I wanted the strain along [110] under uniaxial stress at which GePbC2 (P-4m2) has a transverse strain of -0.499 %, to within 0.060 %. To find it, I ran PBE in VASP 6.6.1. Runs are possible at -2, -1, +1 and +2 % and at no other settings.

I began with -1 % and got 0.298 %.

The result so far is too high. Since a crystal that is stretched in one direction usually shrinks across it, I moved to +2 %, which gives -0.541 %. This lies within the tolerance, which ends the search after two runs.